The aim is to find the biaxial strain in the (010) plane at which the strain normal to the plane of Sc3Ir2RuP3 (Amm2) reaches 0.740 %, within 0.100 %. Calculations with PBEsol in GPAW 26.7.0 are used to answer this. Calculations are available only at -2, -1, +1 and +2 %, so the question can be answered only for these settings.

Starting at +2 %, the calculation returns −1.334 %.
As the result is too low and a crystal that is stretched in a plane usually gets thinner across it, the search moves to +1 %. That run gives −0.680 %.
The last two runs, joined by a straight line, point to roughly −1.2 %. Since −1 % is the nearest setting available, it is calculated next and gives 0.725 %.
With this value inside the tolerance, no further runs are needed.